**Biaxial strain in the (010) plane as a handle on the volume per atom of Ca2SiO4 (Pnma)**

Let's find, for Ca2SiO4 (Pnma), the biaxial strain in the (010) plane at which the volume per atom is 13.83 Å³, allowing 0.03 Å³ either way. The calculations are done with PBEsol in VASP. Our options for the calculation are -1.2, 0, +1.2 and +2.4 %. Any answer has to be one of these.

The first run, at 0 %, gives 13.64 Å³.

So far the result is too low. We know that stretching a crystal usually gives it more volume. That points us to +1.2 %, which comes out at 13.83 Å³. That is within the tolerance, so we stop.